Calculations with PBE in ABINIT are used to find the pressure at which Si (Pm-3m) has a density of 3.12 g/cm³, to within 0.01 g/cm³. No settings other than 0, 2.5, 5 and 10 GPa were considered in the runs.

A first run at 0 GPa gives 2.88 g/cm³. It is known that pressure raises the density. As the current value is too low, 5 GPa is run next and gives 3.01 g/cm³.

Linear estimation from the last two results gives about 9.2 GPa. At 10 GPa, the nearest setting available, 3.12 g/cm³ is obtained. This result lies within the tolerance, so no further runs are made.

Each run described above is listed in the table, in order of execution.

```
pressure (GPa)  density (g/cm³)
0                          2.88
5                          3.01
10                         3.12
```